# Mean nearest-neighbour distance of Sb (R-3m) as a function of strain along [0001] under uniaxial stress

For Sb (R-3m), the strain along [0001] under uniaxial stress is varied until the mean nearest-neighbour distance is within 0.0004 Å of 2.9480 Å. All runs use PBE in GPAW 26.7.0. No runs are provided outside the set -2.4, -1.2, 0, +1.2 and +2.4 %.

The search starts at -2.4 %, which gives 2.9491 Å. The search started at an end of the setting range. That run gave a value above the target, so the remaining candidates all lie on one side of it. 0 % is next and gives 2.9450 Å. Fitting a straight line to the last two results puts the target near -1.8 %. The run at -1.2 %, the closest available setting, gives 2.9470 Å. Result: no setting within the tolerance. Neighbouring settings -2.4 % and -1.2 % give values on either side of 2.9480 Å. The nearer one is -1.2 %, at 2.9470 Å. Interpolating linearly, 2.9480 Å would be reached at about -1.8 %.